It is to be found which of 9 crystals that contain lanthanum reaches a minimum direct gap of 3.9 eV to within 0.1 eV. For this, PBEsol calculations in VASP are run on one candidate at a time.

The following table lists the formation energy of the candidates, taken from earlier calculations.

| candidate | structure | formation energy (eV/atom) |
|---|---|---|
| KLaHfSnO6 | P4mm | −2.8302 |
| La3YO6 | Cm | −3.5369 |
| La4Cu2AgAuSe8 | P2 | −1.3046 |
| La3LuO6 | Pm | −3.5086 |
| LaAlSi2O7 | C2 | −3.0886 |
| KLaBrN | R3m | −1.4268 |
| RbLaSn2O6 | P4/mmm | −2.2206 |
| LaZnAgAs2 | P3m1 | −0.6773 |
| LaCdPO | R-3m | −1.8384 |

The selection is guided by a trend seen in earlier results for crystals that contain lanthanum: where the formation energy is higher, the minimum direct gap is mostly smaller. A first calculation was made for KLaBrN, giving 2.5 eV. To bring the result up, a candidate with a lower formation energy is needed. The next calculation is for RbLaSn2O6, with a formation energy of −2.2206 eV/atom, and gives 1.8 eV. The result for RbLaSn2O6 moved away from the target, against the rule of thumb, so the formation energy is evidently not all that counts. The search was continued. Since the result was too low, La3YO6 was chosen next for its lower formation energy of −3.5369 eV/atom. A value of 3.9 eV was obtained. The result matches the target, 3.9 eV, and this crystal is accepted. The search is completed after three runs.